Biaxial strain in the (0001) plane needed for a chosen maximum zone-centre phonon frequency without LO shift in Ta2C (CdI2 type)

Which biaxial strain in the (0001) plane brings the maximum zone-centre phonon frequency without LO shift of Ta2C (CdI2 type) to 651.19 cm⁻¹? We accept results within 3.00 cm⁻¹. Each run is done with VASP 6.6.1 at the PBEsol level. The list of possible settings is fixed: -2, -1, 0, +1 and +2 %. Runs at other settings are not possible.

The first run, at 0 %, gives 666.41 cm⁻¹. We are above the target. With one point the direction is unclear, so the next run is at +2 %. It yields 638.02 cm⁻¹.

A straight line through the last two runs reaches the target at about +1.1 %. The nearest available setting is +1 %, which gives 652.31 cm⁻¹. The result falls within the tolerance. The search is done, with three runs in total.